**Finding the thickness of a film with (10-10) faces that gives Ta2C (CdI2 type) a chosen surface energy**

At which thickness of a film with (10-10) faces does the surface energy of Ta2C (CdI2 type) reach 3.838 J/m², within 0.004 J/m²? Calculations with r2SCAN in GPAW answer this. Runs can be made at 5.4, 8, 10.7 and 13.4 Å only.

The search starts at 5.4 Å. This gives 3.732 J/m². A result that is too low at an extreme setting leaves settings on one side only. The search therefore continued with 10.7 Å. This run gave 3.845 J/m². The runs at 5.4 Å and 10.7 Å enclose the target. The next run, at 8 Å, gives 3.836 J/m². The result lies within the tolerance. No further runs were needed.

A full list of the runs follows. The table keeps the order in which they were made.

```
thickness (Å)	surface energy (J/m²)
5.4	3.732
10.7	3.845
8	3.836
```